A wanted formation energy for Ta2O5 (Pbam): finding the right share of Ta replaced by Nb

A value of the share of Ta replaced by Nb is looked for at which the formation energy of Ta2O5 (Pbam) lies within 0.010 eV/atom of -2.942 eV/atom. The calculations are done in SIESTA with BLYP. The choice of settings is limited, since a run can be set up only at 0, 25, 50, 75 and 100 %.

The search is started at 25 %, where -2.991 eV/atom is obtained. Here the result lies too low. To find out which way to go, a second run is needed, and it is made at 0 %. A value of -3.044 eV/atom is obtained. From the last two runs, a straight line gives about 48 % for the target. The closest available setting, 50 %, is chosen, and -2.938 eV/atom is found. The target is therefore met within the tolerance, and the search ends here after three runs.